Using SevenNet with SevenNet-0, we search for the biaxial strain in the (001) plane at which the mean nearest-neighbour distance of CoCu2SnSe4 (C2) equals 2.427 Å to within 0.001 Å. We are restricted here to a fixed set of settings, namely 0, +1, +2 and +3 %.

We begin at +1 %, which gives 2.434 Å. We know that stretching a crystal usually moves its atoms apart. With the current value too high, this points to 0 % as the next setting, and the run there gives 2.427 Å. With this, the target of 2.427 Å is met within the tolerance, and we stop.